You wanted to know at which strain along [1-100] under uniaxial stress WS2 (P6_3/mmc) has a volume per atom of 17.332 Å³, to within 0.020 Å³. I ran PBE+D3(BJ) in VASP at several settings to find out. Runs are possible at -1.5, -0.75, 0, +0.75 and +1.5 % and at no setting in between.

The run at 0 % came first, with 17.413 Å³. With the current value too high, and given that stretching a crystal usually gives it more volume, the sensible next step was -1.5 %. It produced 17.241 Å³. A linear estimate from the last two runs gives about -0.71 %. Running at -0.75 %, the nearest setting available, gave 17.328 Å³. This lands close enough to the target of 17.332 Å³, and the search ended after three runs.